Using SevenNet-0 in SevenNet, we calculate the shear modulus of 10 crystals of space group P-1 that contain oxygen one at a time until one comes to 17.61 GPa, within 3.00 GPa. The table below gives the formation energy for each candidate, as obtained in earlier calculations.

```
candidate,formation energy (eV/atom)
KLi4TaO5,-2.313
Nb4S5O5,-1.488
Hf2SiGeO8,-2.768
LaLuTa2O8,-3.292
Sr4HfNb3O12,-2.933
K4TeO5,-1.485
SrAs2H4O8,-1.501
YNbO4,-3.090
SiGe2SnO8,-1.853
Sr5Sb2PO12,-2.218
```

Earlier results for crystals of space group P-1 that contain oxygen show that those with a higher formation energy mostly have a lower shear modulus, and we use this to guide the choice. Nb4S5O5 goes first, with a shear modulus of 11.45 GPa. To bring the result up, we choose SrAs2H4O8, whose formation energy is lower at −1.501 eV/atom. The calculation gives 18.83 GPa. With this result inside the tolerance, the search has found its crystal after two runs.